# Matching a wanted band gap within a set of crystals of 5 elements

Which of 11 crystals of 5 elements has a band gap of 1.363 eV, within 0.090 eV? The band gap is calculated for one candidate at a time with PBEsol in VASP.

Earlier calculations provide the mean nearest-neighbour distance for every candidate, as given in the following table.

| candidate | mean nearest-neighbour distance (Å) |
|---|---|
| Al2GaCd3Bi3Te3 (Cm) | 2.7213 |
| Al2GaInAs3P (Pm) | 2.4361 |
| ZrHf2Ti3Al2Ni (Pm) | 2.6589 |
| Al7InSb2As2P4 (Cm) | 2.4274 |
| Al3InSb2AsP (Cm) | 2.4955 |
| CrH12IN4Cl2 (C2/m) | 1.2899 |
| BaCoWSnO6 (F-43m) | 2.1211 |
| ZrHfSiGeO8 (P2) | 1.7878 |
| Y3AlGa2In2N8 (Cm) | 2.1853 |
| Li5MoAsPN (Pmmm) | 2.1691 |
| Al2In4Sb2AsP3 (Cm) | 2.5166 |

For crystals of 5 elements, previous results indicate that the band gap is mostly smaller where the mean nearest-neighbour distance is larger. The choice of candidates is guided accordingly.

Al2GaInAs3P is calculated first. Its band gap is 1.006 eV. Being too low, the last result points to a smaller mean nearest-neighbour distance. Y3AlGa2In2N8, with 2.1853 Å, is calculated next and gives 1.314 eV. With this result inside the tolerance, the crystal is identified and the search stops.